# A set band gap sought among crystals of four elements

Aim of this series: pick out, from 14 crystals of four elements, a crystal with a band gap of 6.35 eV within 0.20 eV, calculating one candidate at a time with HSE06@PBE in GPAW. The crystal structures had been relaxed with PBE before these calculations.

Listed below is the mean atomic mass of each candidate, known in advance.

| candidate | structure | mean atomic mass (u) |
|---|---|---|
| GaHgTeSe | C2 | 119.2 |
| RbAlSiO4 | P6_3 | 29.2 |
| LaLuAl2O6 | R32 | 46.4 |
| SrHfAl6O12 | C2 | 31.0 |
| BaZnPF | P4/nmm | 63.2 |
| Al3GaIn2P6 | P31m | 47.2 |
| KLiTe2H2 | Pm | 50.5 |
| K2MgZrO4 | F-43m | 32.2 |
| MgZn2SeS2 | I-4m2 | 49.7 |
| CaZrNb2O8 | C2 | 37.1 |
| TaNbAs2O10 | Pmc2_1 | 41.7 |
| KLiPdBr4 | Pmmm | 67.4 |
| Sr2ZrHfO6 | P2_1/c | 54.1 |
| NaAgHI | P4mm | 64.7 |

Among crystals of four elements, a higher mean atomic mass had mostly gone with a smaller band gap in earlier results. The search was steered by this.

The search began with GaHgTeSe. Result: 1.54 eV. Since the value was too low, the next candidate needed a lower mean atomic mass. BaZnPF, at 63.2 u, was run and gave 1.18 eV. The result for BaZnPF moved away from the target, against the rule of thumb, so the mean atomic mass was not all that counted. The search went on. Since the value was too low, the next candidate needed a lower mean atomic mass. RbAlSiO4, at 29.2 u, was run and gave 6.23 eV. That matched the target of 6.35 eV within the tolerance, and the search among crystals stopped here.